At what biaxial strain in the (001) plane does the density of CoNi2Cu (P4mm) reach 9.073 g/cm³, within 0.010 g/cm³? We answer this with MACE-MPA-0 calculations in MACE. Runs are limited to -3, -2, -1 and 0 %, and no intermediate settings are available.

The initial calculation at 0 % yields 8.898 g/cm³. So far the value is too low. It is known that stretching a crystal usually lowers its density. The search therefore moves to -1 %, which gives 8.985 g/cm³. A linear estimate from the last two results places the target near -2.0 %. We therefore run at -2 %, the closest available setting, and obtain 9.073 g/cm³. This lies within the tolerance, and the search is complete after three runs in total.